The aim here is to find the biaxial strain in the (001) plane at which HfPtSi (Pnma) has a density of 13.480 g/cm³, give or take 0.030 g/cm³, using calculations with PBEsol in VASP 6.6.1. The choice is limited, as the calculations can be carried out only at 0, +1.2, +2.4 and +3.6 %.

At 0 %, the starting point, the result is 14.118 g/cm³. So far the value is too high. Since stretching a crystal usually lowers its density, the next setting to try is +1.2 %, which gives 13.901 g/cm³. On a straight line through the last two points, the target falls at about +3.5 %. The closest setting we can use is +3.6 %, and it yields 13.474 g/cm³. The run at +3.6 %, with 13.474 g/cm³, meets the target, so we can stop after three runs.